### Finding the shear strain between [010] and [001] that gives TiO2 (Pbca) a chosen band gap

For TiO2 (Pbca), we search for the shear strain between [010] and [001] that brings the band gap to 2.80 eV, accepting any result within 0.01 eV. All runs use r2SCAN in GPAW 26.7.0. Runs are available at 0, +1.8, +3.6 and +5.4 % and at no other settings.

We begin at 0 % and obtain 2.69 eV.

With the starting setting at the edge of what is available and its result below the target, the search can only proceed in one direction. It moves to +3.6 %, where the calculation returns 2.74 eV.

The last step went the right way but not far enough, so the next run is at +5.4 %, further on. It gives 2.80 eV.

The result is close enough to the target of 2.80 eV, and no further runs are needed.